12 films with (110) faces are candidates. Goal: ionisation energy 6.5 eV within 0.1 eV. The ionisation energy of each is computed in turn with PBEsol in Quantum ESPRESSO 7.5. For each candidate, the mean nearest-neighbour distance is already available from earlier calculations. Values are listed below.

```json
[
  {"candidate": "InAlN2(110)", "crystal structure": "P4/mmm", "film": "4.4 Å", "mean nearest-neighbour distance (Å)": 2.0649},
  {"candidate": "In3As2P(110)", "crystal structure": "–", "film": "13 Å, P at the surface", "mean nearest-neighbour distance (Å)": 2.5831},
  {"candidate": "BaLi4P2(110)", "crystal structure": "I4_1/amd", "film": "6.6 Å", "mean nearest-neighbour distance (Å)": 2.5530},
  {"candidate": "TaRhO4(110)", "crystal structure": "I4_1md", "film": "9.5 Å", "mean nearest-neighbour distance (Å)": 1.9199},
  {"candidate": "InAs(110)", "crystal structure": "–", "film": "13 Å, As at the surface", "mean nearest-neighbour distance (Å)": 2.6206},
  {"candidate": "GaN(110)", "crystal structure": "zinc blende", "film": "20.7 Å", "mean nearest-neighbour distance (Å)": 1.9286},
  {"candidate": "CdSe(110)", "crystal structure": "zinc blende", "film": "10.8 Å", "mean nearest-neighbour distance (Å)": 2.5990},
  {"candidate": "ScAlIn2N4(110)", "crystal structure": "–", "film": "9 Å, Al at the surface", "mean nearest-neighbour distance (Å)": 2.1531},
  {"candidate": "Pb5TeS4(110)", "crystal structure": "I4/m", "film": "13.4 Å", "mean nearest-neighbour distance (Å)": 2.7704},
  {"candidate": "LiCl(110)", "crystal structure": "rock salt", "film": "5.4 Å", "mean nearest-neighbour distance (Å)": 2.4601},
  {"candidate": "SiGeO4(110)", "crystal structure": "I4_1md", "film": "8.6 Å", "mean nearest-neighbour distance (Å)": 1.7677},
  {"candidate": "BP(110)", "crystal structure": "zinc blende", "film": "19.2 Å", "mean nearest-neighbour distance (Å)": 1.9405}
]
```

Guide for the choice: in earlier results on films with (110) faces, those with a larger mean nearest-neighbour distance mostly had a lower ionisation energy.

The search begins with InAs(110), which gives 4.8 eV. The value is too low. ScAlIn2N4(110), with a smaller mean nearest-neighbour distance of 2.1531 Å, comes next and gives 4.4 eV. For ScAlIn2N4(110) the result moved the wrong way. This shows that mean nearest-neighbour distance alone does not determine the outcome. The search continues. Since we are below the target, we choose a crystal with a smaller mean nearest-neighbour distance. SiGeO4(110), at 1.7677 Å, gives 8.4 eV. Linear estimate: target at mean nearest-neighbour distance ≈ 1.9508 Å. The closest remaining candidate, BP(110) at 1.9405 Å, gives 5.5 eV. A straight line through the last two results puts the target at a mean nearest-neighbour distance of about 1.8809 Å. Nearest among those left: TaRhO4(110) (1.9199 Å), giving 6.5 eV. This crystal satisfies the search for 6.5 eV. Total: five runs.